# Picking from crystals that contain aluminium a crystal with the right band gap

The question was which of 11 crystals that contain aluminium has a band gap of 0.66 eV, to within 0.10 eV. I calculated the band gap for one candidate at a time with PBE in GPAW 26.7.0. Bear in mind that the structures were relaxed with a different method, PBEsol, before these runs.

For guidance, the table below gives the known mean atomic mass of each candidate.

| candidate | structure | mean atomic mass (u) |
|---|---|---|
| TiAlCoNi | Pmmm | 48.1 |
| Lu2ScAlO6 | P4/mmm | 51.8 |
| YScAl2In2N6 | P3m1 | 41.8 |
| ScAl2N3 | P6_3mc | 23.5 |
| Al4Bi2SbP | I-42m | 84.8 |
| Al5Ni4Cu | P-6m2 | 43.3 |
| Al2Ga3N5 | Imm2 | 33.3 |
| Al2GaAu3S6 | Cm | 75.6 |
| Al4NiAgIr2 | Cmmm | 82.4 |
| GaAl3As4 | Cc | 56.3 |
| BaAlGeH | P3m1 | 59.5 |

Past results for crystals that contain aluminium show the mean atomic mass and band gap moving in opposite directions for the most part, with a higher mean atomic mass generally meaning a smaller band gap. That shaped the order of the search.

First up was Al2GaAu3S6, at 0.00 eV. With the result too low, I turned to BaAlGeH, which has a lower mean atomic mass (59.5 u), and obtained 0.69 eV. So this is the crystal in question, and the search ended after two runs.